We search 12 crystals that contain oxygen for an elastic constant C11 of 138.9 GPa, within 9.0 GPa. One candidate is calculated at a time, with MACE-MPA-0 in MACE 0.3.16. The following table gives the known formation energy of the candidates. All values are from earlier calculations.

```
candidate  structure  formation energy (eV/atom)
Mg2ZnCdO4       P4mm                       −1.99
CaNbSO2       P4/mmm                       −2.26
BaCaNb2O6     P4/mmm                       −2.86
LiSn2BiO6     P4/mmm                       −1.53
BaSrO4          I422                       −1.86
Ba2ScTaO6     P4/mmm                       −3.27
Sr2NbAgO6      Fm-3m                       −2.18
Hf2SiGeO8        I-4                       −3.03
ZrSiO         P4/nmm                       −1.86
MgHfAl2O6         R3                       −3.20
Cd2AgH3O      P4/mmm                        0.03
LiAgO         P4/mmm                       −1.03
```

In earlier results for crystals that contain oxygen, the formation energy and the elastic constant C11 mostly move in opposite directions. A higher formation energy points to a lower elastic constant C11. This guides the search.

First we calculate BaSrO4. The elastic constant C11 is 108.1 GPa. Below the target, so we move to a lower formation energy. Sr2NbAgO6 has −2.18 eV/atom and gives 135.0 GPa. This crystal is the match. The search took two runs.